Matching a target substitution energy within germanium-doped crystals that contain selenium

Our aim is a crystal with a substitution energy of 1.440 eV, within 0.030 eV, among 12 germanium-doped crystals that contain selenium. We calculate candidates one after the other with PBE+D3(BJ) in the unnamed code.

The following table collects the change in volume per atom of the candidates from earlier calculations.

```
candidate	crystal structure	defect	change in volume (%)
Al8Se5S3	Pm	Ge-doped, cell of 32 atoms	-1.11
Al4Se3S	P3m1	Ge-doped, cell of 32 atoms	-1.22
AlGaIn2Se3S	P3m1	Ge-doped, cell of 32 atoms	1.16
InSe	R3m	Ge-doped, cell of 28 atoms	-0.61
BiSbTe2Se	Cm	Ge-doped, cell of 30 atoms	-2.28
Al4TeSeS2	P3m1	Ge-doped, cell of 32 atoms	-1.19
GaIn3Te2Se2	P3m1	Ge-doped, cell of 32 atoms	-0.70
Al3Tl3TeSe5	Cm	Ge-doped, cell of 36 atoms	0.27
GaIn2Se3	P1	Ge-doped, cell of 36 atoms	0.35
Ga8Se7S	Cm	Ge-doped, cell of 32 atoms	0.81
Ga2In2Se3S	P3m1	Ge-doped, +1% biaxial strain in the (0001) plane, cell of 32 atoms	-0.01
Ga4Te2SeS	P3m1	Ge-doped, cell of 32 atoms	0.13
```

For germanium-doped crystals that contain selenium, earlier results show that the substitution energy mostly rises with the change in volume per atom, with a larger change in volume per atom giving a higher substitution energy. This steers the search.

1. First we calculate Ge-doped Ga2In2Se3S and obtain 1.309 eV.
2. The last value lies below the target, so the next candidate needs a larger change in volume per atom. We choose Ge-doped GaIn2Se3 (0.35 %), which gives 1.427 eV.

The result identifies this crystal as the one sought, which completes the search.